## A screen of crystals that contain magnesium by band gap

Among 14 crystals that contain magnesium, we seek one whose band gap is 1.70 eV within 0.10 eV, calculating candidates one by one with LDA in GPAW 26.7.0.

The table below lists the mean nearest-neighbour distance of every candidate, taken from earlier calculations.

| candidate | mean nearest-neighbour distance (Å) |
|---|---|
| SrMg2As2 (P-3m1) | 2.74 |
| Mg4SiPb (P4/mmm) | 2.78 |
| MgZnO2 (R-3m) | 2.08 |
| MgGeN2 (P3m1) | 1.87 |
| MgSiN2 (I-42d) | 1.83 |
| Mg5HgTe6 (P3m1) | 2.76 |
| Mg2SiSnAs4 (I-4) | 2.44 |
| Mg3Sc (Cu3Au type) | 3.12 |
| Mg2Cu2SnSb (P-4m2) | 2.63 |
| MgHgTe2 (P-4m2) | 2.76 |
| MgBe2As2 (P-3m1) | 2.36 |
| Mg3Te2Se (P3m1) | 2.65 |
| MgS (zinc blende) | 2.42 |
| MgPd (CsCl type) | 2.69 |

Earlier results for crystals that contain magnesium show that those with a larger mean nearest-neighbour distance mostly have a smaller band gap, and this guides the choice of candidates. The search opens with Mg2Cu2SnSb, at 0.00 eV. Since the result falls short of the target, the next choice is MgBe2As2, whose mean nearest-neighbour distance of 2.36 Å is smaller. It yields 0.27 eV. This is too low, so a crystal with a smaller mean nearest-neighbour distance is next: MgGeN2, with 1.87 Å. It gives 0.33 eV. A value that is too low calls for a smaller mean nearest-neighbour distance, so MgSiN2, whose mean nearest-neighbour distance is 1.83 Å, is calculated next, giving 3.37 eV. At this point the search is closed without a result. Its guiding rule and the values obtained so far require mean nearest-neighbour distance between 1.83 Å and 1.87 Å. The untried candidates all lie outside this window. The nearest computed value was MgGeN2's, at 0.33 eV.